Search of crystals that contain zirconium for a wanted mean nearest-neighbour distance

For 14 crystals that contain zirconium, the aim was to find one with a mean nearest-neighbour distance of 1.928 Å, within 0.040 Å. The mean nearest-neighbour distance was obtained one candidate at a time, with PBEsol in the unnamed code. Below, each candidate is given with its mean atomic mass, which was known in advance.

\begin{tabular}{lrr}
\hline
candidate & structure & mean atomic mass (u) \\
\hline
Zr4Si7Ge & Cm & 52.84 \\
Zr3Sn & I4/mmm & 98.10 \\
Zr2Ti2VN5 & Imm2 & 39.92 \\
Zr4Hf4C3N5 & Cm & 74.06 \\
Zr2HfSiO8 & Pm & 43.08 \\
Zr3Ag & I4/mmm & 95.39 \\
ZrSiO4 & C2/m & 30.55 \\
ZrHfCo4Ni4 & Cmmm & 74.02 \\
ZrHfSi2 & P2\_1/m & 81.47 \\
ZrHfTi2Pb4O12 & I4mm & 69.31 \\
CaSc2ZrO6 & P4/mmm & 31.72 \\
ZrSi8SnC10 & R3m & 27.74 \\
Zr3HfCN3 & Pm-3m & 63.27 \\
KScZr2O6 & Amm2 & 36.25 \\
\hline
\end{tabular}

For crystals that contain zirconium, a higher mean atomic mass has been found in earlier results to go mostly with a larger mean nearest-neighbour distance. The choice was guided by this.

1. The search was started with Zr3Sn, which gave 3.042 Å.
2. Too high a result was obtained, and the next candidate, ZrSi8SnC10, was picked for its lower mean atomic mass of 27.74 u. Its result is 1.908 Å.

This crystal is therefore the one that was looked for, and the search was ended there.